The question is which of 12 films with (0001) faces reaches an ionisation energy of 5.46 eV to within 0.20 eV. Candidates are calculated one after another with PBEsol in Quantum ESPRESSO. The candidates and their mean nearest-neighbour distance, as obtained in earlier calculations, are set out below.

| candidate | crystal structure | film | mean nearest-neighbour distance (Å) |
|---|---|---|---|
| Cu3AuO2(0001) | R-3m | 5.8 Å | 1.900 |
| InCu3O2(0001) | R-3m | 13.1 Å | 1.930 |
| Li2MgPb(0001) | P6_3/mmc | 4.3 Å | 2.769 |
| SiO2(0001) | P3_121 | 9.1 Å | 1.593 |
| Li2MnO2(0001) | P-3m1 | 10.5 Å | 1.993 |
| Y2O3(0001) | R-3c | 14.9 Å | 2.179 |
| Si3Br(0001) | – | 10 Å, H-capped, Br at the surface | 2.284 |
| Al3InO6(0001) | – | 9 Å, In at the surface | 1.837 |
| Si15P2N18(0001) | – | 7 Å, P at the surface | 1.713 |
| Si15As2N18(0001) | – | 7 Å, As at the surface | 1.789 |
| In2O3(0001) | R-3c | 7.2 Å | 2.067 |
| Ga2O3(0001) | R-3c | 9.0 Å | 1.877 |

Earlier work on films with (0001) faces shows that a larger mean nearest-neighbour distance is mostly found together with a lower ionisation energy, and this is used to direct the search.

The calculation of Li2MnO2(0001), as first candidate, yields 1.75 eV.

Since the value lies below the target, SiO2(0001) is chosen for its smaller mean nearest-neighbour distance of 1.593 Å. Its result is 8.38 eV.

A straight line through the last two results puts the target at a mean nearest-neighbour distance of about 1.769 Å. Of the remaining candidates, Si15As2N18(0001) (1.789 Å) comes nearest, and it gives 5.36 eV.

That identifies the crystal in question, and the search stops here.